## Reaching a target in-plane stress in TaVN2 (P-6m2) by varying the biaxial strain in the (0001) plane

Goal: an in-plane stress of 15.12 GPa for TaVN2 (P-6m2), within 2.00 GPa, by choosing the biaxial strain in the (0001) plane. Method: PBEsol, run in VASP. Only the settings -2, -1, +1 and +2 % are open to us.

The starting point is -1 %. There the value is -8.25 GPa. So far the value is too low. We know that more stretching needs more tensile stress. The search therefore moves to +2 %. The result is 14.63 GPa. The result is close enough to 15.12 GPa. The search is complete after two runs.